Screening of crystals that contain potassium for a given maximum zone-centre phonon frequency without LO shift

Calculations with PBEsol in the unnamed plane-wave code are used to find which of 11 crystals that contain potassium has a maximum zone-centre phonon frequency without LO shift of 231.8 cm⁻¹ to within 30.0 cm⁻¹, treating one candidate at a time. For each candidate, the bulk modulus has already been calculated. The values are as follows.

| candidate | structure | bulk modulus (GPa) |
|---|---|---|
| K2TaBiO6 | Fm-3m | 152.12 |
| KNaGa2Te4 | I422 | 22.85 |
| K3NaSe2O8 | P-3m1 | 30.48 |
| KLaHfO4 | P4/nmm | 94.50 |
| KMgScN2 | P-4m2 | 48.91 |
| K4PBr | R-3m | 10.80 |
| RbKNb2O6 | P4/mmm | 189.03 |
| KLaZrO4 | P4/nmm | 91.14 |
| K2TaSbO6 | Fm-3m | 182.20 |
| KZnF3 | cubic perovskite | 79.86 |
| K2La2Si3O10 | I4/mmm | 122.09 |

In earlier results for crystals that contain potassium, the maximum zone-centre phonon frequencies without LO shift and bulk moduli mostly rise together: a higher bulk modulus goes with a higher maximum zone-centre phonon frequency without LO shift. The search draws on this. The first candidate is K3NaSe2O8, with a calculated maximum zone-centre phonon frequency without LO shift of 904.0 cm⁻¹. This is above the target, so a crystal with a lower bulk modulus is taken next. The choice is K4PBr, whose bulk modulus is 10.80 GPa, and it gives 217.4 cm⁻¹. The crystal thus meets the target of 231.8 cm⁻¹, and the search concludes.